# Finding the biaxial strain in the (001) plane that gives Al5GaN6 (Cm) the wanted mean nearest-neighbour distance

At what biaxial strain in the (001) plane does Al5GaN6 (Cm) reach a mean nearest-neighbour distance of 1.9024 Å, within 0.0020 Å? To find out, I run calculations with PBE in VASP. Runs are possible only at the following settings: -2, -1, 0, +1 and +2 %.

The run at 0 % comes out at 1.9058 Å.

The value so far is too high. Since stretching a crystal usually moves its atoms apart, the next run moves to -1 %, which gives 1.8972 Å. The target of 1.9024 Å sits between the results for -1 % and 0 %, two neighbouring settings, and neither result is close enough. So the search stops here without a match. The closest run is 0 %, which gives 1.9058 Å. A straight line between the two results would cross the target at about -0.4 %.